Among 12 crystals that contain potassium, which one has a band gap of 1.605 eV, within 0.200 eV? Calculations with mBJ in VASP 6.6.1 check one candidate at a time. Relaxation of the structures was done earlier, with PBEsol. The mean atomic mass of each candidate is already known:

```
candidate            mean atomic mass (u)
K2HgO2 (I4/mmm)                      62.2
K2MnF4 (I4/mmm)                      29.9
K3Sb (Fm-3m)                         59.8
RbK2TaO8 (I-4)                       39.4
KYSn2O6 (I-42m)                      46.1
KLaHf2O6 (Fm-3m)                     63.1
KLaTi2O6 (Amm2)                      37.0
K2Se (antifluorite)                  52.4
RbK2Ta3B2O12 (Amm2)                  46.0
K2Sn2Se5 (C2/c)                      78.9
K2GeF6 (P-3m1)                       29.4
KLiSe2 (P6_3/mmc)                    51.0
```

We choose by mean atomic mass. For crystals that contain potassium, a higher mean atomic mass has mostly gone with a smaller band gap.

1. The calculation for KLaHf2O6 comes first. It gives a band gap of 2.575 eV.
2. Above the target. The next candidate, K2Sn2Se5, has a higher mean atomic mass of 78.9 u. It gives 1.542 eV.

So this is the crystal we wanted. It meets 1.605 eV.